Searching films with (100) faces for a wanted ionisation energy

Here we search 10 films with (100) faces for one whose ionisation energy comes to 5.11 eV within 0.09 eV. Calculations with LDA in GPAW are run for one candidate at a time. Keep in mind that a different method, r2SCAN, was used to relax the crystal structures before these calculations were done.

The following table gives, for each candidate, the band gap found in earlier calculations.

```
candidate        crystal structure              film  band gap (eV)
NaHS(100)                   P2_1/m            11.3 Å          2.680
BaCdAsF(100)                P4/nmm             8.8 Å          0.813
SiGe2(100)                    C2/m  11.9 Å, H-capped          1.001
GaInS3(100)                   C2/m             8.0 Å          1.299
SnPbTeS(100)                  Pmmn             8.7 Å          0.459
ZrBN2Cl(100)                 I-4m2             7.8 Å          2.293
ZrSO(100)                   P4/nmm             3.6 Å          1.843
GaIn2SbAs2(100)               Imm2             8.6 Å          0.843
Cd2TeSe(100)                Pmn2_1             8.9 Å          1.408
CdHgS2(100)                 Pca2_1            10.8 Å          1.024
```

Our choice was guided by earlier results for films with (100) faces, which show that those with a larger band gap mostly also have a higher ionisation energy.

1. First we calculate ZrSO(100), which gives 6.67 eV.
2. We need to bring the value down, so the next crystal should have a smaller band gap. We pick BaCdAsF(100) (0.813 eV) and get 3.71 eV.
3. From a linear estimate based on the last two results, a band gap of about 1.300 eV should reach the target. The best match left is GaInS3(100), at 1.299 eV, which gives 6.72 eV.
4. The last two results define a straight line, which meets the target at a band gap of about 1.039 eV. Of the remaining candidates, CdHgS2(100) with 1.024 eV is nearest to this, and it gives 6.06 eV.
5. That lies above the target, so we move to GaIn2SbAs2(100), which has a smaller band gap of 0.843 eV. The calculation gives 5.06 eV.

So this is the crystal that was sought, and the search ends at this point.